The task is to find the pressure at which ZnGeN2 (R3m) has a mean nearest-neighbour distance of 1.870 Å, to within 0.003 Å. The calculations use vdW-DF-cx in SIESTA. The runs were limited to 0, 5, 10 and 15 GPa, and any answer has to be chosen from among these settings.

At 0 GPa, the starting point, the result is 1.893 Å. The value so far is too high. Since pressure usually brings the atoms closer together, the next setting to try is 5 GPa, which gives 1.878 Å. A linear estimate from the last two results puts the target near 7.7 GPa. We run the closest available setting, 10 GPa, and obtain 1.864 Å. The search ends without a match. Settings 5 GPa and 10 GPa sit next to each other and their results enclose 1.870 Å, yet both fall outside the tolerance. The best available choice is 10 GPa, giving 1.864 Å, and a straight line between the two results would reach the target near 7.9 GPa.

All runs discussed so far are collected in the following table, in the order they were made.

| pressure (GPa) | mean nearest-neighbour distance (Å) |
|---|---|
| 0 | 1.893 |
| 5 | 1.878 |
| 10 | 1.864 |